The search covers 10 crystals of four elements, with the goal of a maximum zone-centre phonon frequency without LO shift of 639.5 cm⁻¹ to within 30.0 cm⁻¹. Candidates are calculated one by one with PET-OMat-S as implemented in UPET.

From earlier calculations, the bulk modulus is known for every candidate. The values are shown below.

| candidate | structure | bulk modulus (GPa) |
|---|---|---|
| Zr2HfTiN4 | Pmm2 | 230.55 |
| GaTlFe2Co4 | R-3m | 157.68 |
| ScTaFe3Pt3 | P-4m2 | 118.34 |
| VSi2BiO8 | I-4m2 | 156.36 |
| Al3BAsP3 | Pmm2 | 89.65 |
| Li2Y2MgSn | P-6m2 | 39.79 |
| Ti4AlCoN2 | P-6m2 | 163.84 |
| Al2GaB2N5 | R3m | 222.87 |
| CsSrAl7Ge | P4mm | 42.62 |
| TiW2MoSi8 | Cmmm | 191.77 |

Among crystals of four elements, a higher bulk modulus has mostly gone with a higher maximum zone-centre phonon frequency without LO shift in earlier results, and the search makes use of this. The search begins with VSi2BiO8, and the calculation gives 1013.8 cm⁻¹. The result lies above the target, so the search turns to Al3BAsP3, whose bulk modulus of 89.65 GPa is lower. Its calculated value is 618.7 cm⁻¹. With 618.7 cm⁻¹, Al3BAsP3 meets the target of 639.5 cm⁻¹, after two runs in all.